**The volume per atom of AlIn5As2P4 (P3m1) as a function of biaxial strain in the (0001) plane**

I now ask what biaxial strain in the (0001) plane brings the volume per atom of AlIn5As2P4 (P3m1) to 24.650 Å³, allowing a tolerance of 0.050 Å³. To find out, I carried out a series of PBEsol calculations in Quantum ESPRESSO 7.5. The available data are limited to the settings -3, -2, -1 and 0 %.

At 0 %, the starting point, the result is 25.350 Å³.
It is known that stretching a crystal usually gives it more volume. With the current value too high, this points me towards −1 %, where the result is 24.992 Å³.
The straight line through the previous two results meets the target near −2.0 %. I chose −2 % as the closest setting and obtained 24.630 Å³.
The result falls within the tolerance, and three runs were enough to reach it.